Which of these 13 crystals of space group R3m has a basal-plane product of resistivity and mean free path of 12.36 ×10⁻¹⁶ Ω m², give or take 0.20 ×10⁻¹⁶ Ω m²? We go through them one by one, computing the basal-plane product of resistivity and mean free path with PBEsol in Quantum ESPRESSO 7.5.

To start with, this is the Fermi velocity of each candidate from earlier calculations:

```
candidate,mean Fermi velocity (×10⁵ m/s)
Ta2AlC,5.649
Ti2InN,2.580
NbVCN,4.668
HfTiCN,6.726
TiNbCN,6.419
HfTaCN,7.883
ZrHfCN,8.512
Ti2AlC,4.078
V2AlC,3.248
ZrNbC,3.814
ZrTiN2,4.372
Nb2AlC,4.891
HfTiN2,4.767
```

Among earlier results for crystals of space group R3m, those with a higher Fermi velocity mostly have a smaller basal-plane product of resistivity and mean free path, so that is what guides the choice here.

Our first pick is HfTiCN. It comes out at 9.66 ×10⁻¹⁶ Ω m².

Since that is too low, Nb2AlC, with a lower Fermi velocity of 4.891 ×10⁵ m/s, is next. Result: 9.42 ×10⁻¹⁶ Ω m².

The rule of thumb let us down with Nb2AlC, whose result moved away from the target. The Fermi velocity is only part of the picture, and we continue. We're below the target, so we pick Ti2InN, whose Fermi velocity of 2.580 ×10⁵ m/s is lower. That gives 15.24 ×10⁻¹⁶ Ω m².

Drawing a straight line through the last two points, the target should sit near a Fermi velocity of 3.724 ×10⁵ m/s. The closest remaining candidate is ZrNbC, at 3.814 ×10⁵ m/s, which gives 12.40 ×10⁻¹⁶ Ω m².

ZrNbC comes out at 12.40 ×10⁻¹⁶ Ω m², which meets the target, and the search ends after four runs.